### Selecting a crystal from films that contain oxygen by its electron affinity

This part of the report searches 10 films that contain oxygen for one with an electron affinity of 4.5 eV, within 0.1 eV, and the electron affinity of each candidate is calculated in turn with PBEsol in SIESTA. For the structures, I used geometries that had been relaxed earlier with r2SCAN.

The following table summarises the band gap of each candidate as known from earlier calculations.

| candidate | crystal structure | film | band gap (eV) |
|---|---|---|---|
| Al2CO(11-20) | P-6m2 | 6.9 Å | 2.371 |
| Lu4S5O(100) | C2 | 19.6 Å | 2.305 |
| HfNbNO3(100) | P2_1 | 9.9 Å | 2.493 |
| KMgNiIO6(11-20) | P312 | 5.2 Å | 0.149 |
| ScInO3(11-20) | P3m1 | 11.8 Å | 2.131 |
| LaSO(110) | Cmce | 13.4 Å | 1.730 |
| YOF(100) | P4/nmm | 5.7 Å | 3.898 |
| NbCrO4(100) | I-4m2 | 7.7 Å | 0.444 |
| WSnO4(110) | I4_1md | 4.8 Å | 3.420 |
| AgReO4(001) | I4_1/a | 11.3 Å | 1.984 |

Earlier results for films that contain oxygen show that those with a larger band gap mostly have a smaller electron affinity, and this trend was used to guide the choice of candidates. The search begins with HfNbNO3(100), for which the calculation gives 4.3 eV. The value is below the target, so the search moves to a candidate with a smaller band gap. This is Al2CO(11-20), whose band gap is 2.371 eV, and it gives 2.8 eV. The value for Al2CO(11-20) moved away from the target instead of toward it, so the band gap is not the whole story, and further candidates were tried. Since the result is too low, I chose a crystal with a smaller band gap next, namely NbCrO4(100) (0.444 eV), and it gives 4.5 eV. As this falls within the allowed deviation from 4.5 eV, this crystal is the one that was sought, and the search stopped here.